Using PBE in the unnamed plane-wave code, the minimum direct gap is calculated candidate by candidate until one of the 13 crystals that contain silicon comes within 0.20 eV of 4.62 eV. Listed below is the mean nearest-neighbour distance of the candidates, as found in earlier calculations.

```
candidate     structure  mean nearest-neighbour distance (Å)
SiGe        zinc blende                                 2.42
Rb2SiF6           Fm-3m                                 2.02
Zr3SiO8            Pmm2                                 1.91
SiO2                 C2                                 1.63
ZrHfSiGeO8           Cm                                 1.88
Mg4SiGeO8           I-4                                 1.79
ZrSiO4          P-42_1m                                 1.85
Sc2Si2O7           C2/m                                 1.72
HfSiGeSnO8           Cm                                 1.88
Si2Ge             I-4m2                                 2.40
Si7Ge8Sn             Cm                                 2.43
Si2N2O             Imm2                                 1.68
SiGe2Sn3C6           Cm                                 1.99
```

Earlier results for crystals that contain silicon show that those with a larger mean nearest-neighbour distance mostly have a smaller minimum direct gap. This guides the choice of candidates.

A first calculation for ZrHfSiGeO8 yields a minimum direct gap of 3.81 eV. Too low. The search turns to Mg4SiGeO8, whose mean nearest-neighbour distance of 1.79 Å is smaller, and finds 3.60 eV. This does not fit the rule of thumb: the result for Mg4SiGeO8 is further from the target, showing that mean nearest-neighbour distance alone does not settle it. The search continues. Since the value is below the target, a candidate with a smaller mean nearest-neighbour distance is chosen: SiO2, at 1.63 Å. Its result is 5.65 eV. Following a straight line through the previous two results, a mean nearest-neighbour distance of about 1.71 Å should hit the target. The candidate nearest to that is Sc2Si2O7 (1.72 Å), giving 4.50 eV. The search ends here, since this crystal meets the target of 4.62 eV.